# Selecting from crystals with the rock-salt structure by volume per atom

Using MACE-MPA-0 in MACE, the volume per atom is calculated for candidates from 15 crystals with the rock-salt structure in turn until one lies within 0.70 Å³ of 14.03 Å³.

Each candidate's mean atomic mass is known beforehand and is given in the table below.

| candidate | mean atomic mass (u) |
|---|---|
| TmP | 100.0 |
| NaH | 12.0 |
| CdS | 72.2 |
| InSe | 96.9 |
| TmSb | 145.3 |
| GdN | 85.6 |
| CuCl | 49.5 |
| SnP | 74.8 |
| CaTe | 83.8 |
| LaTe | 133.3 |
| TmN | 91.5 |
| ZrSe | 85.1 |
| AsS | 53.5 |
| TmAs | 121.9 |
| LiI | 66.9 |

To steer the search, the trend from earlier results for crystals with the rock-salt structure is used. Where the mean atomic mass is higher, the volume per atom is mostly larger as well. The first candidate is SnP, with a volume per atom of 21.39 Å³. Above target. Next is CuCl, chosen for its lower mean atomic mass (49.5 u), with the result 17.03 Å³. Since the value is above the target, a crystal with a lower mean atomic mass is chosen next. This is NaH (12.0 u), which gives 14.36 Å³. This crystal is the one that was looked for, and the search ends here.